The question taken up next concerns MgSe (zinc blende): which thickness of a film with (110) faces gives it a mean nearest-neighbour distance of 2.5194 Å, to within 0.0006 Å? It is settled by calculations with MACE-MPA-0+D3(BJ) in MACE 0.3.16. Calculations are available at 6.3, 8.4, 10.5 and 12.6 Å and at no other settings.

Starting at 6.3 Å gives a value of 2.5175 Å. Since the first run sat at a limit of the range and undershot, the remaining candidates all lie on one side. Of these, 10.5 Å comes next, with a result of 2.5283 Å. Bracketed by the runs at 6.3 Å and 10.5 Å, the target is to be sought between these settings. A run at 8.4 Å gives 2.5191 Å. With this result inside the tolerance, the search stops here, having taken three runs.